This search asks which of 8 crystals of space group Fm-3m reaches a volume per atom of 46.24 Å³, within 1.00 Å³. We use r2SCAN in GPAW and calculate one candidate at a time.

The table below gives the known mean atomic mass of each candidate.

```
candidate	mean atomic mass (u)
MgCd2TeO6	47
ZrSnPb2O6	72
Sr2NbInO6	48
K3BiCl6	54
Cs2SnF6	55
Cs2TeI6	128
K3Sb	60
Rb2PdBr6	84
```

Earlier results for crystals of space group Fm-3m show that those with a higher mean atomic mass mostly have a larger volume per atom. We used this to guide our choice of candidates.

We begin the search with Cs2SnF6 and obtain a volume per atom of 21.24 Å³. This is too low, so we next take a crystal with a higher mean atomic mass: Cs2TeI6, whose mean atomic mass is 128 u. It gives 46.79 Å³. So this is the crystal that was sought, and the search ends at this point.